## Screening crystals of space group R3m by maximum zone-centre phonon frequency without LO shift

There are 15 candidates, all crystals of space group R3m. The goal is a maximum zone-centre phonon frequency without LO shift of 732.1 cm⁻¹, with a tolerance of 20.0 cm⁻¹. Calculations use MACE-MPA-0+D3(BJ) in MACE, one crystal at a time. The table lists the bulk modulus for each candidate. The values come from earlier calculations.

```
candidate    bulk modulus (GPa)
Ga4CdSb4S                 53.68
In5SbAs2P2                58.38
Ga2In2Bi3As               48.57
Mg2Zn5O7                 134.46
ScZn3InO6                138.57
AgBiAsI                   38.92
Al3In2As3P2               77.15
ScInN2                   128.46
ZnGeN2                   152.99
MgZn2CdO4                116.95
MgZn4Te5                  49.96
Hg4Te3Se                  39.47
Ga3B2SbAs4                67.89
Al3Ga2As3P2               86.99
ZnCdSeS                   59.60
```

The choice is guided by earlier results for crystals of space group R3m. There, a higher bulk modulus usually means a higher maximum zone-centre phonon frequency without LO shift.

The search starts with Ga3B2SbAs4. The result is 481.5 cm⁻¹.

Too low. MgZn2CdO4, with a higher bulk modulus of 116.95 GPa, comes next. It yields 596.7 cm⁻¹.

This undershoots. The search turns to ScZn3InO6, whose bulk modulus is higher at 138.57 GPa. The result is 707.0 cm⁻¹.

The result is too low. Next is ZnGeN2, with a higher bulk modulus (152.99 GPa). It gives 729.2 cm⁻¹.

This is the crystal sought. The search ends.